Here's the question. At what strain along [0001] under uniaxial stress does the uniaxial stress of WMoN2 (P6_3/mmc) reach -10.396 GPa, within 1.000 GPa? We answer it with PBEsol calculations in VASP 6.6.1. The choices are -1.5, -0.75, +0.75 and +1.5 %. Those are the only settings we can run.

First run: -0.75 %. Result: -5.220 GPa. The last value was too high. We know more stretching needs more tensile stress. That tells us the side to search. -1.5 % is next, and it gives -10.491 GPa. This one is within the tolerance. So we are finished. It took two runs.